Aim: find the biaxial strain in the (0001) plane at which Ge (P6_3/mmc) has a volume per atom of 23.3 Å³, within 0.1 Å³, using PBE in GPAW 26.7.0. We can run at -4.5, -3, -1.5 and 0 % only.

First run at 0 %: 24.0 Å³. The current result is too high. This points to -3 %, because stretching a crystal usually gives it more volume, and the run at -3 % gives 22.8 Å³. A straight line through the two latest runs hits the target at about -1.7 %. At -1.5 %, the nearest available setting, the result is 23.4 Å³. That is close enough to the target of 23.3 Å³, and the search stops after three runs.

The table lists every run from this page in the order it was made.

| strain (%) | volume per atom (Å³) |
|---|---|
| 0 | 24.0 |
| -3 | 22.8 |
| -1.5 | 23.4 |